**Working out the pressure needed for a given minimum direct gap in HfWO5 (I4mm)**

We used VASP with r2SCAN to work out which pressure gave HfWO5 (I4mm) a minimum direct gap of 2.126 eV, allowing 0.020 eV either way. Only the settings 0, 4, 8 and 12 GPa are admissible for the calculations.

At 12 GPa, the starting point, the calculation gave 2.262 eV. That first run, at the outermost setting, gave a value that was too high. Nothing lay past it, so we went the other way to 4 GPa, and the result was 2.024 eV.

From the last two runs, a linear estimate gave about 7.4 GPa. We could not run exactly there, so we took 8 GPa and got 2.118 eV. That landed within the tolerance, which ended the search.

The table below lists every run described above, in the order they were made.

| pressure (GPa) | minimum direct gap (eV) |
|---|---|
| 12 | 2.262 |
| 4 | 2.024 |
| 8 | 2.118 |